# Screening crystals that contain zirconium by band gap

Search among 10 crystals that contain zirconium for a band gap of 4.169 eV within 0.200 eV, calculating one candidate at a time with PBE in GPAW. Geometries come from an earlier relaxation with PBEsol. Each candidate with its known mean atomic mass:

| candidate | mean atomic mass (u) |
|---|---|
| Zr3HfO8 (I-42m) | 48.3 |
| ZrNbN2 (Pmm2) | 53.0 |
| Zr2Hf2Nb2C3N3 (Pm) | 66.9 |
| ZrTi2NbGe4 (Pmmm) | 71.3 |
| ZrTiO4 (Cmmm) | 33.8 |
| Zr6AlCoSb (P-62c) | 83.9 |
| Zr2HfO6 (C2) | 50.8 |
| Ba2ZrTiO6 (Pmm2) | 51.0 |
| Zr4In2BO (P-3m1) | 77.7 |
| Zr2HfO6 (I4/mmm) | 50.8 |

Earlier results for crystals that contain zirconium show that those with a higher mean atomic mass mostly have a smaller band gap. This guides the choice.

Start with Zr4In2BO. Its band gap is 0.000 eV. The result is too low, so Zr3HfO8 follows, its mean atomic mass lower at 48.3 u. Result 4.160 eV. This crystal lies within tolerance of the target, and the search is complete.